## Finding the strain along [001] under uniaxial stress that gives NiPdPt2Ge4 (Pm) the right volume per atom

The aim here is to find the strain along [001] under uniaxial stress at which the volume per atom of NiPdPt2Ge4 (Pm) reaches 16.06 Å³, within 0.01 Å³. Calculations with PBE in SIESTA 5.4.2 provide the answer. Runs are available at -4.5, -3, -1.5 and 0 % and at no other settings.

The first run, at 0 %, gives 16.27 Å³.

So far the result is too high. Physics offers a guide here: stretching a crystal usually gives it more volume. Following that hint, the next run uses -1.5 % and yields 16.21 Å³.

A straight line through the last two runs reaches the target at about -5.3 %. The nearest available setting is -4.5 %, which gives 16.06 Å³.

That falls inside the tolerance, which brings the search to a close.